**Which share of Zr replaced by Sn gives Zr3HfO8 (P-42m) the wanted density**

vdW-DF calculations in SIESTA are used to find the share of Zr replaced by Sn that gives Zr3HfO8 (P-42m) a density of 7.1 g/cm³. A result within 0.1 g/cm³ counts as a match. The choice of setting is limited to 0, 33.3, 66.7 and 100 %.

Starting at 100 % gives a value of 7.4 g/cm³. The first run sat at the edge of the available settings. It came out too high. Settings on only one side are left to try. The run with 66.7 % gives 7.3 g/cm³.

By a straight line through the last two results, the target lies at about 0 %. 0 % is the nearest setting that can be used. It gives 6.7 g/cm³. The next setting comes from a straight line through the last two runs, which gives about 44 %. The nearest available choice is 33.3 %. The run there gives 7.1 g/cm³. That is within the allowed distance from 7.1 g/cm³. The search is complete.